Problem: find the strain along [100] under uniaxial stress for which the volume per atom of ZrTiSi2 (Pmc2_1) equals 16.474 Å³ within a tolerance of 0.006 Å³. Calculations use CHGNet 0.3.0 in the chgnet package. Consider only -2, -1, 0, +1 and +2 %, since runs at any other setting are not possible here.

The first run, at 0 %, gives 16.536 Å³.
The current result is too high. It is known that stretching a crystal usually gives it more volume. The search therefore moves to −1 %, which gives 16.511 Å³.
A straight line through the last two runs reaches the target at about −2.5 %. The nearest available setting is −2 %, which gives 16.476 Å³.
This meets the target of 16.474 Å³ within the tolerance. The search ends after three runs.